Using PBE in Quantum ESPRESSO 7.5, we look for the pressure that gives AlAg (Cmmm) a density of 6.448 g/cm³, within 0.030 g/cm³. We are restricted to the settings 0, 2.5, 5 and 10 GPa, since these are the only ones for which calculations can be run.

The first run, at 2.5 GPa, gives 6.649 g/cm³. It helps here to recall that pressure raises the density. The value obtained so far is too high, so the next run uses 0 GPa, on the side this indicates, and yields 6.467 g/cm³. That is within the tolerance, and the search stops here.